## Finding the strain along [001] under uniaxial stress that gives Sn4Pb2Se5S (Cm) a chosen mean nearest-neighbour distance

We want to find the strain along [001] under uniaxial stress at which Sn4Pb2Se5S (Cm) has a mean nearest-neighbour distance of 2.923 Å, give or take 0.001 Å. To get there we run PBE calculations in VASP 6.6.1. The list of possible settings is short: -1.5, -1, -0.5 and 0 %. Nothing outside that list can be run.

First we try -1 %. The result is 2.920 Å. That is too low, and from one run we can't tell which way to go. So we try 0 % as well, which gives 2.913 Å. From the last two runs, a linear estimate says about -1.43 %. We go to -1.5 %, as close as we can get, and the result is 2.923 Å. That is within the tolerance, and the search stops after three runs.